## The band gap across crystals that contain sulfur and the search for a chosen value

Which of 8 crystals that contain sulfur reaches a band gap of 0.924 eV, within 0.030 eV? To answer this, the band gap is calculated with HSE06@PBE in GPAW, one candidate after another. The crystal structures used in these calculations had previously been relaxed with r2SCAN+D3(BJ).

The mean atomic mass of each candidate is already known and is listed in the table below.

| candidate | mean atomic mass (u) |
|---|---|
| Sn3Se4S2 (P-1) | 82 |
| W2SnSe2S4 (Cm) | 86 |
| WSeS (P3m1) | 98 |
| WMoSe2S2 (P-3m1) | 84 |
| MoTeS (R3m) | 85 |
| NbS2Cl2 (C2/m) | 46 |
| MoS2 (R3m) | 53 |
| GaIn3Se3S (Cm) | 85 |

Among crystals that contain sulfur, a higher mean atomic mass has mostly gone together with a smaller band gap in earlier results, which provides a guide for the search.

Starting with Sn3Se4S2, the calculation gives a band gap of 1.536 eV.

The result lies above the target, so the next candidate should have a higher mean atomic mass. This is WSeS, whose mean atomic mass is 98 u, and it yields 0.906 eV.

It follows that this is the crystal being looked for, found after two runs.